The pressure required for a prescribed volume per atom in Y (hcp)

Using UPET at the PET-MAD-S 1.6 level, I search for the pressure that brings the volume per atom of Y (hcp) to 30.129 Å³, with a tolerance of 0.300 Å³. Calculations were feasible at 0, 2, 4 and 8 GPa and at no other setting.

A first calculation at 0 GPa results in 33.583 Å³. At this point my result was too high. It is known that pressure lowers the volume per atom, so the next setting I chose was 2 GPa, and it yielded 31.882 Å³. The last two runs, joined by a straight line, put the target at roughly 4.1 GPa. At 4 GPa, the nearest available setting, I find 30.321 Å³. This is close enough to 30.129 Å³ to meet the tolerance, and I stopped there.